Search for the biaxial strain in the (11-20) plane at which ScCo3B2 (P6/mmm) reaches a target strain normal to the plane

For ScCo3B2 (P6/mmm), the biaxial strain in the (11-20) plane is varied until the strain normal to the plane comes within 0.10 % of 0.58 %, with each setting calculated in VASP at the PBE level. Only the settings -1.5, -0.75, +0.75 and +1.5 % are available for runs.

A first calculation at +0.75 % yields −0.50 %.

Because a crystal that is stretched in a plane usually gets thinner across it and the current value is too low, −0.75 % is chosen for the next run. It yields 0.52 %. This is within the tolerance around the target of 0.58 %, and the search is ended after two runs.